Using the biaxial strain in its plane to bring the film height of Mo2Te3Se (single layer) to a chosen value

We used GPAW 26.7.0 with PBE+D3(BJ) to work out which biaxial strain in its plane gave Mo2Te3Se (single layer) a film height of 10.34 Å, allowing 0.01 Å either way. Only the settings 0, +0.75, +1.5 and +3 % are admissible for the calculations.

To begin with we ran at 0 %, and the result was 10.43 Å.

That first run, at the outermost setting, gave a value that was too high. Nothing lay past it, so we went the other way to +0.75 %, and the result was 10.34 Å.

This result was close enough to the target of 10.34 Å, and the search ended after two runs.